Finding a crystal with a chosen defect formation energy among indium vacancies

The task is to find, among 10 indium vacancies, a crystal with a defect formation energy of 7.4 eV to within 0.2 eV. Each candidate is calculated in turn with MACE-MPA-0 in MACE. For each candidate, the outward shift of the neighbours has already been calculated, and these values are collected in the following table.

```
candidate  crystal structure                                                                defect  mean outward shift of neighbours (Å)
Ga2InP3                I-4m2                                          In vacancy, cell of 29 atoms                                  −0.2
AlIn2As2P               Imm2                                          In vacancy, cell of 29 atoms                                  −0.3
ScInCu2O4              P-3m1  In vacancy, −1% biaxial strain in the (0001) plane, cell of 31 atoms                                   0.1
InSb                wurtzite                                          In vacancy, cell of 35 atoms                                  −0.4
ScInO3                   R32                                          In vacancy, cell of 39 atoms                                   0.2
Ca3InO                 Pm-3m                                          In vacancy, cell of 34 atoms                                   0.1
Ga2InN3                 P3m1                            In vacancy (site 1 of 2), cell of 35 atoms                                   0.0
GaInAs2                P-4m2                                          In vacancy, cell of 31 atoms                                  −0.3
In2SbAs                 R-3m                                          In vacancy, cell of 27 atoms                                  −0.3
Mg3In             Cu3Au type                                          In vacancy, cell of 31 atoms                                   0.0
```

Previous results for indium vacancies suggest that their defect formation energy mostly rises with the outward shift of the neighbours, being higher where the outward shift of the neighbours is larger. This relation guided which candidates were tried.

1. Starting with the In vacancy in Ca3InO, the calculated defect formation energy is 1.9 eV.
2. The value falls short of the target, so the next candidate has a larger outward shift of the neighbours. This is the In vacancy in ScInO3, with 0.2 Å, and it gives 7.3 eV.

Since this result lies within the tolerance, the crystal is the one sought, and no further candidates were needed.